### Searching among crystals of space group Imm2 for a given bulk modulus

Which of the 10 crystals of space group Imm2 has a bulk modulus of 42.08 GPa, within 4.00 GPa? We calculate the bulk modulus of one candidate after another with r2SCAN in the unnamed plane-wave code. From earlier calculations, the volume per atom of each candidate is already known, and the values are listed below.

| candidate | volume per atom (Å³) |
|---|---|
| AlGaBSb3 | 25.263 |
| In3As2P | 27.544 |
| AlIn2Sb3 | 33.126 |
| TaNbSb2 | 21.196 |
| Cd3SeS2 | 26.487 |
| LuYAl2O6 | 10.017 |
| Ga2InSbAs2 | 26.523 |
| GaIn2Sb3 | 32.980 |
| Sr2Ca2Sb2O | 28.367 |
| ZnHg2TeS2 | 26.597 |

For crystals of space group Imm2, earlier results indicate that the volume per atom and the bulk modulus mostly move in opposite directions, with a larger volume per atom going with a lower bulk modulus. We let this guide the search. Ga2InSbAs2 is calculated first, and its bulk modulus is 56.85 GPa. Since the result is above the target, we turn to a crystal with a larger volume per atom, namely Sr2Ca2Sb2O (28.367 Å³). It gives 43.64 GPa. The search is thus finished after two runs, since this crystal is the one we set out to find.